Finding the strain along [001] under uniaxial stress at which FeSe2 (Pnnm) reaches a target lattice thermal conductivity at 300 K

At which strain along [001] under uniaxial stress does the lattice thermal conductivity at 300 K of FeSe2 (Pnnm) come to 28.0 W/(m K), within 0.2 W/(m K)? Calculations with PBEsol, run in VASP 6.6.1, are used to settle this. Runs are possible only at the following settings: -2, -1, 0, +1 and +2 %.

Starting at 0 %, the workflow obtains 30.3 W/(m K).
The value lies above the target. Since one run alone does not reveal the direction, a second run is made at −1 %, which gives 31.0 W/(m K).
The value moved away from the target, so the next run is made on the other side, at +1 %, giving 29.4 W/(m K).
Drawing a straight line through the two most recent results puts the target near +2.7 %, so the next run uses the closest available setting, +2 %, and obtains 28.1 W/(m K).
This result lies within the tolerance around the target of 28.0 W/(m K), so the search stops here after four runs.